Finding a target transverse speed of sound among crystals of space group Cmmm

Among 14 crystals of space group Cmmm, which one comes to a transverse speed of sound of 4.60 km/s, within 0.10 km/s? To find out, PET-MAD-S 1.6 calculations are run in UPET, one crystal at a time. Below, the candidates are listed with their known mean atomic masses.

| candidate | mean atomic mass (u) |
|---|---|
| HfTa2NbN4 | 86.2 |
| W2MoO9 | 50.6 |
| Ti2Nb2CN3 | 41.9 |
| WMoSi4 | 65.4 |
| W2MoS9 | 62.7 |
| AgMo | 101.9 |
| Nb3Cu | 85.6 |
| Cd2SnF6 | 50.8 |
| Ti2TaNbN4 | 53.2 |
| W2MoSe9 | 97.9 |
| RbKSr2Cl6 | 51.3 |
| SiGeO4 | 27.5 |
| ZrTaSi2 | 82.1 |
| W3S7O2 | 67.3 |

Among crystals of space group Cmmm, a higher mean atomic mass has mostly gone with a lower transverse speed of sound in earlier results. The search uses this to pick candidates.

The first candidate is W2MoSe9, with a transverse speed of sound of 2.14 km/s.

The result is too low. We move to a crystal with a lower mean atomic mass, Ti2TaNbN4 (53.2 u), which gives 3.69 km/s.

The value falls short, so the next choice is SiGeO4, with a lower mean atomic mass of 27.5 u. It comes out at 5.81 km/s.

Through the last two results a straight line suggests a mean atomic mass near 42.2 u. Ti2Nb2CN3, at 41.9 u, is the nearest of the remaining candidates and gives 4.53 km/s.

Since this lies within the tolerance, the search ends with this crystal.